I looked for the biaxial strain in its plane that brings the work function of FeBr2 (single layer) to 5.23 eV, within 0.01 eV, using LDA in SIESTA and trying one setting after another. Runs are possible only at 0, +1, +2 and +3 %, so that is the set of settings to choose from.

The first run, at +3 %, gave 5.33 eV. Because the run at the end of the range already gave too high a value, the remaining candidates all lay on one side of it. Of those, +1 % was next, and it gave 5.27 eV. On a straight line through the previous two points the target falls at about −0.3 %. Taking the nearest setting, 0 %, gave 5.24 eV. Since this lies within the tolerance, the search was complete after three runs.